# MoP (WC type): determination of the biaxial strain in the (0001) plane that yields a specified mean nearest-neighbour distance

For MoP (WC type), the biaxial strain in the (0001) plane was sought at which the mean nearest-neighbour distance equals 2.456 Å to within 0.001 Å, using GPAW 26.7.0 with PBE. Only the settings -2.4, -1.6, -0.8 and 0 % can be used for the runs.

At 0 %, the first calculation yielded 2.462 Å.

As the result is too high and stretching a crystal usually moves its atoms apart, the search was moved accordingly. With -0.8 %, 2.456 Å was obtained.

The required value of 2.456 Å is reproduced within the tolerance. No further settings were tried.